**Tuning the lattice parameter b of Ge5SnN8 (Pm) by share of Ge replaced by Si**

This study addressed the share of Ge replaced by Si required for a lattice parameter b of 3.013 Å in Ge5SnN8 (Pm), within 0.007 Å. The lattice parameter b was calculated with PBEsol using VASP. Only the settings 0, 40, 60, 80 and 100 % were available for the calculations.

The starting point was 0 %, with a result of 3.137 Å. An extreme setting was used first, and its result was too high. This left settings on one side only. Of these, 40 % was calculated next, with a result of 3.075 Å. A linear estimate from the last two runs placed the target near 80 %. The run at 80 %, the closest available setting, yielded 3.014 Å. This met the target of 3.013 Å within the tolerance, completing the search after three runs.